Exercise: at which thickness of a film with (10-10) faces does the minimum direct gap of GaCuO2 (P6_3/mmc) reach 3.253 eV, within 0.010 eV? We answer this with calculations using B3LYP+D4 in the unnamed plane-wave code. The crystal structures were relaxed beforehand with LDA. The runs can be done at 5.1, 7.6, 10.2 and 12.7 Å. No other settings are possible.

First, a run at 12.7 Å. This gives 3.165 eV.

The first run used a setting at one end of the range, and its value is too low. Only settings on one side remain. The next run uses 7.6 Å. It gives 3.252 eV.

This meets the target of 3.253 eV within the tolerance. The search took two runs.